In this example we ask at which biaxial strain in the (0001) plane the volume per atom of Ta5N6 (P6_3/mcm) reaches 11.21 Å³, within 0.03 Å³. We answer the question with calculations using PET-MAD-S 1.6 in UPET. Only the settings -2, -1, 0, +1 and +2 % are available for the calculations.

The first run, at 0 %, gives 11.08 Å³. The value so far is too low. We know that stretching a crystal usually gives it more volume, so the next setting to try is +1 %. It gives 11.21 Å³. The value agrees with the target of 11.21 Å³ within the tolerance, which concludes the search after two runs.